For HfTiSi4 (Amm2), the question was at which strain along [100] under uniaxial stress its mean nearest-neighbour distance would equal 2.5359 Å, to within 0.0010 Å. Runs with PBE in GPAW 26.7.0 were made to answer it. Runs could be performed only at -0.75, 0, +0.75 and +1.5 %.

At +0.75 %, the first run gave 2.5481 Å. The value so far was too high. Since stretching a crystal usually moves its atoms apart, the next run used -0.75 %, which gave 2.5352 Å. The search was therefore finished, having reached 2.5359 Å within the tolerance. Interpolating between the runs, exactly 2.5359 Å would have been reached at about -0.669 %.